The aim is to find the pressure that brings the mean nearest-neighbour distance of AlGaSbAs (P3m1) to 2.502 Å, to within 0.001 Å. Each run is a calculation with rSCAN in VASP. Calculations are available only at 0, 0.5, 1 and 1.5 GPa.

At 0 GPa, the first calculation gives 2.516 Å. The value found up to this point is too high. Pressure usually brings the atoms closer together, so the search moves to 0.5 GPa, where the result is 2.509 Å. A straight line through the last two runs reaches the target at about 1.00 GPa. The nearest available setting is 1 GPa, which gives 2.502 Å. The target is reached within the tolerance, and the search finishes here.